Using the chgnet package with CHGNet 0.3.0, we search for the biaxial strain in the (100) plane at which the in-plane stress of FeCoNiPd (Pmmm) comes to -1.553 GPa within 0.300 GPa. Runs are only possible at the following settings: -3, -1.5, +1.5 and +3 %.

A first calculation at +1.5 % yields 0.836 GPa.

It is well established that more stretching needs more tensile stress. With the current value too high, the sensible next choice is -1.5 %, and it yields -0.840 GPa.

A linear estimate from the last two results puts the target near -2.8 %. We therefore run at -3 %, the closest available setting, and obtain -2.178 GPa.

The target of -1.553 GPa falls in the gap between two neighbouring settings, -3 % and -1.5 %. Since neither result is within the tolerance, there is no setting to report. The best available is -3 %, which gives -2.178 GPa, and a linear estimate between the two places the target at about -2.3 %.